Search for the biaxial strain in the (110) plane that yields a specified volume per atom in InP (zinc blende)

The aim is to identify the biaxial strain in the (110) plane for which the volume per atom of InP (zinc blende) equals 26.13 Å³ to within 0.07 Å³. This is addressed by calculations with VASP 6.6.1 at the PBEsol level. Runs are possible at -2, -1, 0, +1 and +2 % only, and no other settings were considered.

The first calculation, at 0 %, gives 25.40 Å³. Because stretching a crystal usually gives it more volume, and the current value is too low, the search was moved to +2 %. There, 26.08 Å³ was obtained. Since the deviation from 26.13 Å³ is within the tolerance, this setting was accepted and the search was terminated after two runs.